Searching crystals that contain antimony for a crystal with the density I need

Among 15 crystals that contain antimony, I looked for one with a density of 15.2 g/cm³ (within 0.1 g/cm³), calculating the candidates one after another with PBE in VASP.

The mean atomic mass, known beforehand for all candidates, is given in the table below.

```
candidate          mean atomic mass (u)
AlBSb3P2 (P4/mmm)                 66.43
In3Sb2As (Cmm2)                  110.48
In4SbAs3 (Cm)                    100.73
In3Sb (Fm-3m)                    116.55
GaSb (I-4m2)                      95.74
MoSb (P6_3/mmc)                  108.86
Mg2Sb (R-3m)                      56.79
Ga4SbN3 (I-42m)                   55.33
AlIn2Sb3 (P4/mmm)                103.65
InSb3 (I4/mmm)                   120.03
Sn3Sb2 (R-3c)                    119.93
GeSbTe3 (P4mm)                   115.44
W2Sb (Pnnm)                      163.15
Li5SbO (P4/mmm)                   24.64
SbO4 (P4/mmm)                     37.15
```

Since earlier results for crystals that contain antimony show that a higher mean atomic mass mostly comes with a higher density, that relation is used to decide which candidate to try.

1. In4SbAs3 was calculated first and gives a density of 5.3 g/cm³.
2. The result is too low, so a crystal whose mean atomic mass is higher comes next. That is InSb3 (120.03 u), which gives 7.1 g/cm³.
3. The value falls short, so the next choice is W2Sb, whose mean atomic mass of 163.15 u is higher. Its result is 15.2 g/cm³.

This crystal fits the requirement, so no further candidates need to be checked.